## Screening crystals of space group P6_3/mmc by density of states near the Fermi level

Among 14 crystals of space group P6_3/mmc, which one reaches a density of states near the Fermi level of 1.750 states/eV per atom, to within 0.020 states/eV per atom? Candidates are calculated one by one with revTPSS in VASP.

Earlier calculations provide the mean nearest-neighbour distance for all candidates, listed here.

| candidate | mean nearest-neighbour distance (Å) |
|---|---|
| Ag | 2.86 |
| V2AlC | 2.19 |
| TiC | 2.08 |
| Ni3Sn | 2.53 |
| Ni2Sn | 2.49 |
| Zr2AlC | 2.48 |
| Ba | 4.45 |
| Pt3Sn | 2.82 |
| HfC | 2.21 |
| Mo2AlC | 2.28 |
| Nb2GaC | 2.34 |
| ZrC | 2.24 |
| Nb2AlC | 2.35 |
| GaMo2C | 2.27 |

For crystals of space group P6_3/mmc, earlier results suggest that a larger mean nearest-neighbour distance mostly goes with a higher density of states near the Fermi level, and the choice of candidates follows this.

I start with V2AlC, which gives 0.546 states/eV per atom. The result is below the target. I turn to a crystal with a larger mean nearest-neighbour distance, Ag (2.86 Å), which gives 0.269 states/eV per atom. The result for Ag moved away from the target, against the rule of thumb, so mean nearest-neighbour distance is not all that matters. The search continues. Since the value is too low, a larger mean nearest-neighbour distance is needed. Ba has 4.45 Å and gives 1.757 states/eV per atom. That matches the target of 1.750 states/eV per atom, and the search stops after three runs.